## Finding the biaxial strain in the (0001) plane that gives WTeSe (P6_3mc) the right volume per atom

Calculations with SevenNet-0+D3(BJ) in SevenNet are used to track down the biaxial strain in the (0001) plane at which the volume per atom of WTeSe (P6_3mc) comes to 22.49 Å³, allowing a margin of 0.03 Å³. Runs are available at -2.25, -1.5, -0.75 and 0 % and at no other settings.

To begin with, a run at -1.5 % gives 22.07 Å³. It is known that stretching a crystal usually gives it more volume. Since the value found so far is too low, the search shifts accordingly to -0.75 %, where the result is 22.27 Å³. On a linear estimate, the target lies at about +0.07 %. The nearest setting that can be used is 0 %, and it gives 22.48 Å³. That is within the tolerance, so the search ends there, after three runs.